# A search among films with (001) faces for a given ionisation energy

We want to find, among 13 films with (001) faces, one whose ionisation energy is 9.388 eV to within 0.100 eV. Each candidate is calculated in turn with LDA in Quantum ESPRESSO 7.5. Before these calculations, all structures were relaxed with PBE. The table below collects the band gap for every candidate, taken from earlier calculations.

| candidate | crystal structure | film | band gap (eV) |
|---|---|---|---|
| YN(001) | rock salt | 9.8 Å | 0.19 |
| Li2CO3(001) | C2/c | 8.7 Å | 5.05 |
| CO2(001) | P4_12_12 | 8.5 Å | 5.52 |
| PbSeO3(001) | P2_1/m | 19.2 Å | 2.96 |
| Ta3N5(001) | Cmcm | 20.7 Å | 1.14 |
| PbTe(001) | rock salt | 19.7 Å | 0.97 |
| Rb2K3F5(001) | – | 14 Å, Rb at the surface | 4.94 |
| Zr5Se2O8(001) | – | 14 Å, Se at the surface | 1.60 |
| PbSe(001) | rock salt | 18.6 Å | 0.78 |
| Si4Ge(001) | C2/m | 8.3 Å, H-capped | 1.41 |
| YNbO4(001) | P2/c | 10.6 Å | 3.41 |
| KF(001) | – | 14 Å, K at the surface | 5.30 |
| ZnS2(001) | Pa-3 | 12.0 Å | 1.20 |

To pick candidates, we rely on what earlier results for films with (001) faces show: those with a larger band gap mostly also have a higher ionisation energy.

The search begins with YN(001), at 3.521 eV. Because the result is too low, we choose CO2(001) next, whose band gap of 5.52 eV is larger. Its value is 9.438 eV. With this result the search is complete, as this crystal is the one we set out to find.